This part of the work searches over pressure for B3AsPN (Cm) until its lattice parameter c matches 5.26 Å to within 0.01 Å, using PBEsol calculations in VASP. The available settings are 0, 2.5, 5 and 10 GPa, and nothing in between can be run.

First up is the run at 0 GPa, which gives 5.34 Å. Our current value is too high, and pressure usually shortens the lattice parameters. That tells us which side to search, so the next setting was 2.5 GPa, giving 5.32 Å.

Following a straight line through the last two runs, the target should be near 10.0 GPa. At 10 GPa, the nearest setting available, we get 5.26 Å. With that inside the tolerance, we can stop. The search used three runs altogether.